The aim is to locate the share of Tc replaced by Ni for which the density of Tc (fcc) comes to 11.021 g/cm³ within 0.090 g/cm³, using MACE-MPA-0 in MACE 0.3.16. We can run the calculation at 0, 25, 50, 75 and 100 % and at no other setting.

The search begins at 50 %, which gives 10.284 g/cm³. That is too low, and since a single run does not show which way to go, a second run was made at 75 %, giving 9.510 g/cm³.

Drawing a straight line through the two most recent points puts the target near 26 %, so the next run is at 25 %, the closest setting available, and it yields 10.832 g/cm³. The last step went the right way but not far enough, so the next run is further on at 0 %, giving 11.068 g/cm³. That is within the tolerance of the target, so the search stops here.